### Which of the crystals of space group Pmm2 that contain sulfur has the wanted minimum optical phonon frequency

You want to know which of 8 crystals of space group Pmm2 that contain sulfur comes to a minimum optical phonon frequency of 32.39 cm⁻¹, give or take 0.40 cm⁻¹. I work through them one at a time with LDA in CP2K 2026.2. The mean nearest-neighbour distance of each candidate is known from earlier calculations and appears in the table below.

| candidate | mean nearest-neighbour distance (Å) |
|---|---|
| CdPbSeS | 2.62 |
| TiSiS2 | 2.43 |
| CdHgTeS | 2.61 |
| HgPb3Te3S | 2.83 |
| ZnHgSeS | 2.40 |
| SnPbSeS | 2.82 |
| ZnHgTeS | 2.47 |
| CdHgSeS | 2.55 |

Among crystals of space group Pmm2 that contain sulfur, a larger mean nearest-neighbour distance mostly goes with a lower minimum optical phonon frequency, according to earlier results. That guides which candidate I try. I start with TiSiS2, which gives 121.06 cm⁻¹. The value is too high. Next is HgPb3Te3S, with a larger mean nearest-neighbour distance of 2.83 Å, and it gives 24.44 cm⁻¹. The linear estimate from the last two results points to a mean nearest-neighbour distance of about 2.80 Å. SnPbSeS is nearest among those left, with 2.82 Å, and comes out at 32.31 cm⁻¹. This lies within the tolerance, so the search ends with this crystal after three runs.